Finding the biaxial strain in the (0001) plane that gives La2O3 (P6/mmm) a chosen minimum direct gap

Which biaxial strain in the (0001) plane gives La2O3 (P6/mmm) a minimum direct gap of 3.40 eV, within 0.01 eV? We find out by calculation with HSE06@PBE in GPAW. The atomic positions and cells had already been relaxed with PBEsol. Runs are available only at -2, -1, 0, +1 and +2 %.

We begin at +1 %. The result is 3.49 eV.

Too high so far. We cannot yet tell which way to move. The second run, at +2 %, yields 3.50 eV.

The value moved away from the target. We switch to the other side, at 0 %, which gives 3.47 eV.

Right direction, not yet far enough. The run at -2 % yields 3.40 eV.

This falls within the tolerance. No further runs are needed.